Finding the strain along [11-20] under uniaxial stress at which TlMo3Te3 (P6_3/m) reaches a given density

Using GPAW and PBEsol, we sought the strain along [11-20] under uniaxial stress at which the density of TlMo3Te3 (P6_3/m) comes to 8.354 g/cm³, with a tolerance of 0.006 g/cm³. We can run at -1.5, -0.75, 0, +0.75 and +1.5 % and at no other setting.

The run at 0 % comes first and gives 8.342 g/cm³. The current value is too low. Stretching a crystal usually lowers its density, so -1.5 % is the next choice, and it gives 8.407 g/cm³. The target lies between the results at -1.5 % and 0 %, so the next run is at -0.75 %. It gives 8.373 g/cm³. The target of 8.354 g/cm³ falls between the results for -0.75 % and 0 %, two adjacent settings, and neither result is within tolerance. So no setting fits. The closest is 0 % (8.342 g/cm³), and a straight line between the two meets the target at roughly -0.29 %.